The 9 sulfur-doped crystals that contain oxygen considered here are calculated one at a time with PET-OMat-S+D3(BJ) in UPET, until one gives a change in volume per atom of 4.4 % within 0.2 %.

The distance to the site's neighbours of each candidate is known from earlier calculations and is listed below.

| candidate | crystal structure | defect | mean distance to neighbours (Å) |
|---|---|---|---|
| CaSiO3 | cubic perovskite | S-doped, cell of 40 atoms | 2.097 |
| LuIO | P4/nmm | S-doped, cell of 24 atoms | 3.593 |
| TaNO | P2_1/c | S-doped, cell of 24 atoms | 2.346 |
| ZnAg2SiO4 | Pc | S-doped, cell of 32 atoms | 2.147 |
| ZnCdO2 | P3m1 | S-doped, cell of 36 atoms | 2.370 |
| AgNO2 | Imm2 | S-doped, cell of 32 atoms | 1.518 |
| SiGe3N4O2 | P1 | S-doped, cell of 30 atoms | 2.240 |
| YIO | P4/nmm | S-doped, cell of 24 atoms | 3.634 |
| La2SeO2 | P-3m1 | S-doped, cell of 30 atoms | 3.064 |

The choice is guided by earlier results for sulfur-doped crystals that contain oxygen, in which a larger distance to the site's neighbours is mostly accompanied by a smaller change in volume per atom.

Starting with S-doped LuIO, one obtains -1.4 %. With the result below the target, S-doped CaSiO3 follows, having a distance to the site's neighbours of 2.097 Å, which is smaller. Its result is 4.5 %. That result is within the tolerance, and this crystal is therefore the one sought.